Of 10 crystals of space group P6_3/mmc, the aim was to identify one with a density of 5.740 g/cm³, to within 0.200 g/cm³. The density was obtained with SevenNet-l3i5 in SevenNet 0.13.0, candidate by candidate. The mean atomic mass of each candidate was already known and is listed in the following table.

```
candidate	mean atomic mass (u)
KZnAs	59.8
LaRu3SiGe	90.5
Pd	106.4
Ga2Cu4O7	38.9
Zr2InC	77.3
NaBiO2	66.0
MnAlNi	46.9
LaAlO3	42.8
Mg3Ag	45.2
Cr2GaC	46.4
```

Among crystals of space group P6_3/mmc, earlier results had shown that a higher mean atomic mass was mostly accompanied by a higher density. I used this to choose the next candidate. For the first candidate, Cr2GaC, the calculation gave a density of 6.918 g/cm³. To bring the value down, the search moved to a lower mean atomic mass: Ga2Cu4O7, with 38.9 u, gave 5.690 g/cm³. This crystal therefore matched the target of 5.740 g/cm³, and the search was complete after two runs.